### Workflow record: entropy at 298 K of NaBr (rock salt) controlled by pressure

For NaBr (rock salt), the pressure was sought at which the entropy at 298 K equalled 41.31 J/(K·mol of atoms) to within 0.60 J/(K·mol of atoms). The runs used PBEsol in VASP. The set of settings at which runs could be made was restricted to 0, 2, 4 and 6 GPa.

A first calculation was made at 6 GPa. The result was 36.43 J/(K·mol of atoms). A value that was too low came from the first run, which had used the setting at the end of the range. The search therefore continued with 4 GPa on the only side left, and this run gave 37.98 J/(K·mol of atoms).

From the last two runs, a linear estimate placed the target near −0.3 GPa. The nearest available setting, 0 GPa, gave 42.86 J/(K·mol of atoms). Following a straight line through the last two points, the target was expected at about 1.3 GPa. The next run, at 2 GPa, gave 39.95 J/(K·mol of atoms). No available setting met the tolerance. Settings 0 GPa and 2 GPa were neighbours whose results bracketed the target of 41.31 J/(K·mol of atoms), yet both fell outside the tolerance. The closest result, 39.95 J/(K·mol of atoms), came from 2 GPa. Linear interpolation between them placed the target at about 1.1 GPa.

The table below lists every run described above, in the order in which it was carried out.

| pressure (GPa) | entropy at 298 K (J/(K·mol of atoms)) |
|---|---|
| 6 | 36.43 |
| 4 | 37.98 |
| 0 | 42.86 |
| 2 | 39.95 |